# Tuning the lattice parameter b of PdPt5Ge3 (Amm2) through the pressure

We want to find the pressure at which the lattice parameter b of PdPt5Ge3 (Amm2) reaches 11.53 Å, within 0.01 Å. To answer this, we run PBE calculations in CP2K. Calculations can be run only at the settings 0, 4, 8 and 12 GPa.

Our starting point is 0 GPa. There the result is 11.68 Å. We know that pressure usually shortens the lattice parameters. With the current value too high, this points to 8 GPa as the next setting, and the run there gives 11.57 Å. Fitting a straight line to the last two points, we expect the target at roughly 10.9 GPa. The closest available choice, 12 GPa, yields 11.53 Å. That lies close enough to the target of 11.53 Å, and the search is complete after three runs.

For reference, here are all of these runs again, in the order in which they were made.

```json
[
  {"pressure (GPa)": 0, "b (Å)": 11.68},
  {"pressure (GPa)": 8, "b (Å)": 11.57},
  {"pressure (GPa)": 12, "b (Å)": 11.53}
]
```